## Finding the share of La replaced by Y at which LaN (rock salt) reaches a target density

I looked for the share of La replaced by Y that brings the density of LaN (rock salt) to 5.8 g/cm³, within 0.1 g/cm³, using MACE-MPA-0 in MACE and trying one setting after another. Runs are possible only at 0, 25, 50, 75 and 100 %, so that is the set of settings to choose from.

To begin with I tried 50 %, which gave 6.3 g/cm³. Since the result was too high and one point alone gives no direction, I added a run at 0 %, which came out at 6.8 g/cm³.

On a straight line through the previous two points the target falls at about 100 %. Taking the nearest setting, 100 %, gave 5.8 g/cm³. Since this lies within the tolerance, the search was complete after three runs.